**A search among crystals that contain sodium for a crystal with a given formation energy**

The task is to find, among 13 crystals that contain sodium, a crystal with a formation energy of -0.64 eV/atom to within 0.09 eV/atom. Each candidate is calculated in turn with PBEsol in VASP.

The candidates and their volumes per atom, known from earlier calculations, are listed below.

<table>
<tr><th>candidate</th><th>structure</th><th>volume per atom (Å³)</th></tr>
<tr><td>NaLi3Nb4N8</td><td>R-3m</td><td>10.683</td></tr>
<tr><td>Na4Mg2SeS3</td><td>P1</td><td>25.305</td></tr>
<tr><td>NaNb4O5F</td><td>P4/mmm</td><td>12.754</td></tr>
<tr><td>NaTlO2</td><td>R-3m</td><td>13.488</td></tr>
<tr><td>NaBeSb</td><td>P6_3/mmc</td><td>22.685</td></tr>
<tr><td>NaLiTe2</td><td>P3m1</td><td>27.969</td></tr>
<tr><td>Na3LiO2</td><td>R-3m</td><td>18.174</td></tr>
<tr><td>NaLa2TaO6</td><td>P2_1/c</td><td>13.713</td></tr>
<tr><td>KNaTeO3</td><td>P3</td><td>17.313</td></tr>
<tr><td>NaGa4</td><td>I4/mmm</td><td>19.476</td></tr>
<tr><td>NaGaSe2</td><td>I-42d</td><td>26.116</td></tr>
<tr><td>K4NaCuSb2</td><td>R-3m</td><td>33.957</td></tr>
<tr><td>Na2Cd3Se3S</td><td>R3m</td><td>26.846</td></tr>
</table>

For crystals that contain sodium, earlier results indicate that the formation energy is mostly higher where the volume per atom is larger, and the search made use of this. The first calculation, for KNaTeO3, yields -1.52 eV/atom. This is too low, so a crystal with a larger volume per atom comes next: Na4Mg2SeS3, whose volume per atom is 25.305 Å³. It gives -1.10 eV/atom. To raise the result, we choose a crystal with a larger volume per atom, Na2Cd3Se3S at 26.846 Å³, which gives -0.68 eV/atom. This is the crystal that was sought, and the search ends here.